Here I looked for the biaxial strain in the (010) plane that gives SiGeN2O (Cc) a band gap of 4.177 eV, allowing a deviation of 0.050 eV. All runs used PBEsol in GPAW. Keep in mind that we can only run the calculations at -3, -1.5, 0, +1.5 and +3 %, so the answer has to be one of those settings.

The first run, at 0 %, gives 3.860 eV.

That is too low, and one run alone does not tell which way to go, so the second run is at +1.5 %. It gives 3.591 eV.

The last two points, joined by a straight line, hit the target at about -1.8 %. The nearest setting to that is -1.5 %, which comes out at 4.055 eV.

This is closer, but still short of the target. So I went on to -3 %, which gives 4.194 eV.

This result is within the tolerance, which ends the search.